Among 9 crystals that contain selenium, one with a band gap of 0.9 eV, within 0.1 eV, was to be found. Candidates were calculated one at a time with PBE+D3 in ABINIT 10.8.3. Before these calculations, the structures were relaxed with PBEsol.

The mean atomic mass is already known for every candidate and is listed below:

```json
[
  {"candidate": "K5NaSe3 (P-62m)", "mean atomic mass (u)": 50.6},
  {"candidate": "ZnHgSeS (P3m1)", "mean atomic mass (u)": 94.3},
  {"candidate": "Te2Se7 (P1)", "mean atomic mass (u)": 89.8},
  {"candidate": "CdHgSeS (R3m)", "mean atomic mass (u)": 106.0},
  {"candidate": "Cs5NaSe3 (P-62m)", "mean atomic mass (u)": 102.7},
  {"candidate": "ZnHgSnSe4 (I-4)", "mean atomic mass (u)": 100.1},
  {"candidate": "LiSe3I (P6_3)", "mean atomic mass (u)": 74.2},
  {"candidate": "ZnHgSnSe2S2 (C2)", "mean atomic mass (u)": 86.7},
  {"candidate": "Rb5NaSe3 (P-62m)", "mean atomic mass (u)": 76.4}
]
```

Among crystals that contain selenium, earlier results indicate that the band gap is mostly smaller where the mean atomic mass is higher. This served as a guide in the search.

The first candidate taken was Rb5NaSe3, and its band gap came out as 1.1 eV. The result exceeded the target, and ZnHgSnSe2S2, whose mean atomic mass was 86.7 u, was chosen for its higher mean atomic mass. It gave 0.9 eV. The tolerance is met, so this is the crystal that was being looked for.